Which of 8 crystals that contain titanium has a mean nearest-neighbour distance of 2.16 Å, within 0.03 Å? We calculate the mean nearest-neighbour distance for one candidate at a time with PBE in VASP.

The following table gives the known mean atomic mass for each candidate.

| candidate | mean atomic mass (u) |
|---|---|
| TiPdSi (F222) | 60.8 |
| TiCu (NiAs type) | 55.7 |
| Ti2FeSnC (P4/mmm) | 56.5 |
| Mg2TiSnO6 (Pmm2) | 31.1 |
| TiPt (P4/mmm) | 121.5 |
| TiAg3 (Cu3Au type) | 92.9 |
| TiSnP2N6 (Imm2) | 31.3 |
| TiPtSi2 (Pmn2_1) | 74.8 |

Among crystals that contain titanium, a higher mean atomic mass has mostly gone with a larger mean nearest-neighbour distance in earlier results. The search uses this to choose candidates.

Starting with TiSnP2N6, we get 1.72 Å. We need a higher value and therefore a higher mean atomic mass. The next candidate, TiPdSi (60.8 u), yields 2.61 Å. A straight line through the last two results puts the target at a mean atomic mass of about 45.9 u. Of those left, TiCu comes nearest (55.7 u), and it gives 2.48 Å. The earlier results narrow the wanted mean atomic mass to the range from 31.3 u to 55.7 u. None of the candidates not yet computed lies inside it, so the search stops here. The result closest to 2.16 Å was that of TiCu, 2.48 Å.